The task is to find, among 12 crystals of space group R3, one with a formation energy of −2.0436 eV/atom, within 0.0900 eV/atom. Candidates are calculated one by one with PBE in VASP 6.6.1. Below are the candidates with their volume per atom, taken from earlier calculations.

```
candidate   volume per atom (Å³)
TiFe2PbO6                   11.7
Sn3PO4F3                    18.8
Ga6AsP5                     21.3
NbCuWO6                     12.3
Sc2GaInO6                   11.8
Na2TaNbSe6                  25.2
LaAl2SbO6                   11.2
LuScAl2O6                   10.7
GaFe3O6                     10.2
AgAu3Sn4                    22.9
Al2InP3                     22.5
ScMn2SbO6                   11.9
```

We rely on a trend seen in crystals of space group R3. There, the formation energy is mostly higher when the volume per atom is larger. The trend applies only to crystals of space group R3.

The search begins with Na2TaNbSe6. The result is −0.7219 eV/atom. Too high. Next comes Sn3PO4F3, whose volume per atom is smaller at 18.8 Å³. Its result is −2.0482 eV/atom. The result matches the target within the tolerance. The search ends with this crystal after two runs.